### The strain along [0001] under uniaxial stress that gives NbPt6Mo (P-6m2) a chosen volume per atom

The question here is at which strain along [0001] under uniaxial stress the volume per atom of NbPt6Mo (P-6m2) reaches 15.76 Å³, within 0.01 Å³. It is answered with optB88-vdW calculations in VASP. For this question the available runs cover -2, -1, 0, +1 and +2 % only.

A first calculation at +1 % returns 15.90 Å³. The value so far is too high, and since stretching a crystal usually gives it more volume, the next setting to try is 0 %, which gives 15.83 Å³.

A straight line through the last two runs reaches the target at about -1.0 %. The nearest available setting is -1 %, which gives 15.77 Å³. The value is close enough to the target of 15.76 Å³, which ends the search after three runs.